Goal: a formation energy of −0.459 eV/atom, within 0.020 eV/atom, among 11 crystals of space group I4/mmm. Method MS-PBEl, program VASP, one crystal per run. Mean nearest-neighbour distance for each candidate, from earlier calculations:

\begin{tabular}{lr}
\hline
candidate & mean nearest-neighbour distance (Å) \\
\hline
NbAl3 & 2.7202 \\
V2Ga & 2.5821 \\
V2Sn & 2.6409 \\
V2Al & 2.5760 \\
InAg3 & 2.9458 \\
InNi3 & 2.5828 \\
HfNi2Si2 & 2.3713 \\
BaRh2B2 & 2.3763 \\
BaPt2B2 & 2.4184 \\
TaNi2Si2 & 2.3386 \\
V2In & 2.6361 \\
\hline
\end{tabular}

Guide for the search: in earlier results for crystals of space group I4/mmm, formation energy mostly rises with mean nearest-neighbour distance, a larger mean nearest-neighbour distance going with a higher formation energy.

1. V2In first. Result −0.006 eV/atom.
2. Too high, so the search moves to a smaller mean nearest-neighbour distance. TaNi2Si2, with 2.3386 Å, gives −0.457 eV/atom.

That meets the target of −0.459 eV/atom, so this crystal is the one looked for. Stopped after two runs.